We want to know the biaxial strain in the (001) plane at which FeS2 (Pnnm) has a density of 5.26 g/cm³, to within 0.01 g/cm³. The runs below were done with LDA in VASP 6.6.1. Calculations are available only at the following settings: -1, 0, +1 and +2 %.

A first calculation at +1 % yields 5.11 g/cm³. Given that the value is too low and that stretching a crystal usually lowers its density, the appropriate next setting is 0 %. It yields 5.19 g/cm³. A straight line through the last two runs reaches the target at about -0.9 %. The nearest setting available is -1 %, which gives 5.26 g/cm³. This is within the tolerance, so the search stops here.